Which of 8 crystals of space group P-3m1 that contain oxygen has a volume per atom of 10.403 Å³, within 0.300 Å³? We calculate the volume per atom for one candidate at a time with PBEsol+D3 in SIESTA 5.4.2. Below we list the mean atomic mass, which is already available for all candidates.

```
candidate,mean atomic mass (u)
AlGaCu2O4,36.0
MgZnO2,30.4
La2SO2,68.4
ZnCd5O6,60.3
Mg3H4O5,13.1
AlGaAg2O4,47.1
La2O3,65.2
NaAg3C2O6,38.9
```

Looking at earlier results for crystals of space group P-3m1 that contain oxygen, a higher mean atomic mass usually comes with a larger volume per atom. The search makes use of this.

1. First up is La2SO2, which gives 19.098 Å³.
2. Since the result is above the target, the next candidate should have a lower mean atomic mass. We pick MgZnO2 (30.4 u), which gives 9.403 Å³.
3. The last two results, joined by a straight line, suggest a mean atomic mass of about 34.3 u. The closest remaining match is AlGaCu2O4, with 36.0 u, giving 10.353 Å³.

That makes it the crystal the search was after, and it ends after three runs.